Progress on matching a set minimum direct gap among crystals of four elements

Using PBEsol in VASP 6.6.1, we searched among 13 crystals of four elements for one whose minimum direct gap is 1.44 eV, allowing a deviation of 0.10 eV, and calculated the candidates one by one. The following table lists the candidates together with their mean atomic mass, known in advance.

```
candidate,mean atomic mass (u)
MgZnHg2Te4 (Pmm2),125
Li2MgZrO4 (I-4m2),24
AlGaAg2O4 (C2/m),47
Na5InSe2S2 (P2_1),45
Sr4GeTe4Se (R3m),101
CuH2ClO (Cmcm),23
TiMnRhGe (F-43m),70
Al2Ga4SbP5 (Pm),51
Al2Ga3Sb3P2 (Imm2),69
Na2BeSnS4 (I-4),38
Mg6Te2SeS3 (P3m1),48
ScInCu2S4 (I-4),52
Ba3SrTa2O9 (P-3m1),67
```

For crystals of four elements, previous results indicate that the minimum direct gap tends to be smaller where the mean atomic mass is higher, and the choice of the next candidate followed this trend.

We began with ScInCu2S4 and obtained a minimum direct gap of 1.20 eV. With the value below the target, we moved to Na5InSe2S2, whose mean atomic mass of 45 u is lower, and found 1.69 eV. A linear estimate from the latest two points places the target at a mean atomic mass of about 49 u, and Mg6Te2SeS3, whose mean atomic mass of 48 u is closest among those left, gave 1.36 eV. This is the crystal that was sought, so the search ended here after three runs.